Among 10 crystals of space group Cmmm, we search for a density of 6.47 g/cm³, with a tolerance of 0.09 g/cm³. The density is calculated for one candidate after another, with SevenNet-0+D3(BJ) in SevenNet. The table below gives the known mean atomic mass of every candidate.

| candidate | mean atomic mass (u) |
|---|---|
| TiPbO4 | 53.18 |
| GeSnO4 | 42.56 |
| Si3SnO8 | 27.58 |
| La2TaAlO7 | 54.34 |
| SrCaZr2O6 | 40.61 |
| TiGeO4 | 30.75 |
| TiSnO4 | 38.43 |
| La2YTaO7 | 59.97 |
| Sr2Cl2O | 52.43 |
| Ta2O5 | 63.13 |

The choice was guided by earlier results for crystals of space group Cmmm. In that group, those with a higher mean atomic mass mostly have a higher density.

The search begins with Si3SnO8. Its density is 5.13 g/cm³.

Since the result is too low, we look for a higher mean atomic mass. SrCaZr2O6 has 40.61 u. Its result is 4.89 g/cm³.

SrCaZr2O6 did not behave as expected. Its result is further from the target. This shows that mean atomic mass is not the only factor. We keep searching. Since the result is too low, we look for a higher mean atomic mass. La2TaAlO7 has 54.34 u. Its result is 6.39 g/cm³.

This is within the tolerance. So this crystal is the one, found after three runs.